Which pressure gives Al3GaIn2N6 (P3m1) a density of 5.33 g/cm³? A deviation of up to 0.01 g/cm³ is accepted. The density is calculated with PET-MAD-S 1.6 in UPET. Runs are possible only at 0, 2.5, 5 and 10 GPa.

Start at 0 GPa. This gives 5.26 g/cm³. The value so far is too low. Since pressure raises the density, the next setting is 5 GPa. It gives 5.40 g/cm³. A straight line through the last two runs reaches the target near 2.5 GPa. The nearest available setting is 2.5 GPa, which gives 5.33 g/cm³. That is within the tolerance, so no further run is needed. Total: three runs.